# Dependence of the density of states near the Fermi level of TiTaVGe3 (Imm2) on pressure

This experiment determines, with optB88-vdW in CP2K, the pressure at which TiTaVGe3 (Imm2) has a density of states near the Fermi level within 0.01 states/eV per atom of 0.82 states/eV per atom. Only the settings 0, 5, 10 and 15 GPa are available for the calculations.

Run 1, at 15 GPa, gives 0.76 states/eV per atom.

Since the result at the extreme setting was already too low, the search continues on the one remaining side with 10 GPa, which gives 0.79 states/eV per atom.

The last two runs, joined by a straight line, place the target at about 5.0 GPa. At 5 GPa, the nearest setting available, the result is 0.82 states/eV per atom.

The result agrees with the target of 0.82 states/eV per atom to within the tolerance, so the search is complete after three runs.